There are 12 crystals that contain magnesium to choose from. We want one whose effective hole mass is 0.312 mₑ, to within 0.060 mₑ. The effective hole mass is calculated for each candidate in turn, with CP2K at the LDA level. We did not relax the structures again here. They had already been relaxed with PBEsol.

Earlier calculations give the band gap of each candidate. The table below lists them.

| candidate | structure | band gap (eV) |
|---|---|---|
| MgScGaO4 | R3m | 3.1 |
| Mg5Zn3Cd2Te10 | Pm | 1.2 |
| Mg2SiGeN4 | Pc | 3.5 |
| MgZn5Te3S3 | P3m1 | 0.3 |
| Mg2MnSe3 | Immm | 0.7 |
| Mg2SiSnN4 | I-4 | 2.4 |
| Mg2ZnHgS4 | Cm | 1.1 |
| Mg4ZnCdO6 | P-3m1 | 2.0 |
| La2MgO4 | I4/mmm | 2.3 |
| MgZn3HgS5 | R3m | 0.8 |
| MgSnO3 | R-3 | 2.6 |
| CaMgCdSb2 | P3m1 | 0.5 |

For crystals that contain magnesium, earlier results link band gap and effective hole mass. A larger band gap usually means a larger effective hole mass. The choice follows that link. The first candidate is MgScGaO4. Its effective hole mass comes out as 1.405 mₑ. The result is above the target. The next candidate should have a smaller band gap. We take Mg5Zn3Cd2Te10, whose band gap is 1.2 eV, and get 0.298 mₑ. The result is close enough to the target. So this crystal is the one we wanted.